The question is which biaxial strain in the (110) plane brings the density of PbTiO3 (P4mm) to 7.266 g/cm³, within 0.020 g/cm³. It is answered by PBE calculations carried out with the unnamed code. Runs are available at -3.6, -2.4, -1.2 and 0 % and at no intermediate or further settings.

At -2.4 %, the first calculation gives 7.418 g/cm³. It is known that stretching a crystal usually lowers its density. With the current value too high, this points to -1.2 % as the next setting. The run gave 7.279 g/cm³. This is within the tolerance, so the search ends after two runs.